The question here is at which biaxial strain in the (001) plane the band gap of NaSrHfNbO6 (F-43m) reaches 2.26 eV, within 0.01 eV. We answer it with PBEsol calculations in SIESTA. These calculations start from structures that had previously been relaxed with r2SCAN. Only the settings 0, +1, +2 and +3 % were available for the runs.

The first run, at 0 %, gives 2.37 eV. Since the value from the first run is too high and that run already used the end of the range, every remaining candidate lies on one side. The next candidate, +1 %, gives 2.31 eV. A straight line through the last two runs reaches the target at about +1.8 %. The nearest available setting is +2 %, which gives 2.26 eV. Since this matches the target of 2.26 eV within the tolerance, no further runs are needed.